Goal: a density of 3.208 g/cm³ (within 0.005 g/cm³) for NaBr (rock salt), reached by changing the biaxial strain in the (111) plane. Calculations were done with PET-MAD-S 1.6 in UPET. Runs were only possible at 0, +1, +2 and +3 %.

The first run, at 0 %, gave 3.245 g/cm³. Because stretching a crystal usually lowers its density and the last result was too high, the next setting followed directly: +2 %. Its run gave 3.172 g/cm³. Drawing a straight line through the last two results put the target near +1.0 %. The closest setting we could use was +1 %. It gave 3.208 g/cm³. This was within the tolerance, so the search ended after three runs.